**The minimum direct gap of crystals that contain bromine and the search for a given value**

Among 8 crystals that contain bromine, I looked for one with a minimum direct gap of 4.729 eV, within 0.100 eV, calculating the minimum direct gap with BLYP in VASP for one candidate at a time. The crystal structures had been relaxed beforehand with PBEsol. Below is the mean atomic mass of every candidate, which did not need to be calculated:

| candidate | mean atomic mass (u) |
|---|---|
| K2GaTlBr6 (Fm-3m) | 83.2 |
| Cs2Ag4IBrCl4 (Pm) | 87.2 |
| K5BrCl4 (R-3m) | 41.7 |
| K2AlTlBr6 (Fm-3m) | 78.9 |
| K2TlSbBr6 (Fm-3m) | 88.4 |
| K2ScTlBr6 (Fm-3m) | 80.7 |
| Na5BrCl4 (R-3m) | 33.7 |
| Li5BrCl4 (R-3m) | 25.6 |

In earlier results for crystals that contain bromine, the mean atomic masses and minimum direct gaps mostly move in opposite directions, a higher mean atomic mass going with a smaller minimum direct gap. I used this when choosing among the candidates.

The first candidate was Cs2Ag4IBrCl4, for which the minimum direct gap came out as 2.190 eV. That is too low, so I took a crystal with a lower mean atomic mass next: K5BrCl4, with a mean atomic mass of 41.7 u. It gave 4.685 eV. This is the crystal I was looking for, so the search ends here.